Selecting one of the crystals that contain molybdenum by its minimum direct gap

Calculations with rVV10 in the unnamed plane-wave code search 15 crystals that contain molybdenum for a minimum direct gap of 1.169 eV, within 0.040 eV. One candidate is calculated at a time.

Earlier calculations provide the volume per atom of all candidates. They are collected in the table below.

| candidate | structure | volume per atom (Å³) |
|---|---|---|
| MoO2 | R3m | 11.5 |
| WMo3Te7Se | P3m1 | 25.9 |
| WMoSe4 | P-3m1 | 21.4 |
| Mo4Te3Se4S | Pm | 23.0 |
| W2Mo2Te5Se2S | Cm | 24.3 |
| WMoSe4 | P-6m2 | 21.4 |
| WMoSe4 | Pmma | 21.4 |
| MoS2 | R3m | 18.5 |
| W3MoS8 | P-6m2 | 18.6 |
| WMoTe4 | P-3m1 | 26.6 |
| MoSeS | R3m | 19.8 |
| MoSe2 | P-6m2 | 21.9 |
| ZnMoO4 | C2/c | 12.3 |
| WMoS4 | P-3m1 | 18.6 |
| WMoTe3S | P3m1 | 24.3 |

Among crystals that contain molybdenum, a larger volume per atom mostly goes with a smaller minimum direct gap, according to earlier results. The search made use of this. The search begins with W2Mo2Te5Se2S, which gives 0.858 eV. The result is below the target. So the next candidate has a smaller volume per atom: WMoSe4 (P-3m1), at 21.4 Å³. It gives 1.162 eV. This crystal is therefore the one sought.